### Finding the biaxial strain in the (010) plane that gives CuPd5As2P2 (Fmm2) a target volume per atom

We want to find the biaxial strain in the (010) plane at which CuPd5As2P2 (Fmm2) has a volume per atom of 18.054 Å³, give or take 0.020 Å³. The runs use PET-OMat-S in UPET. The settings available for a run are -2.4, -1.2, 0, +1.2 and +2.4 %, and nothing in between.

Running at 0 % first, we obtain 18.177 Å³.

The result so far is too high. Since stretching a crystal usually gives it more volume, the next run moves to -1.2 %, which gives 18.056 Å³. Since the value is within the tolerance, the workflow stops at this point.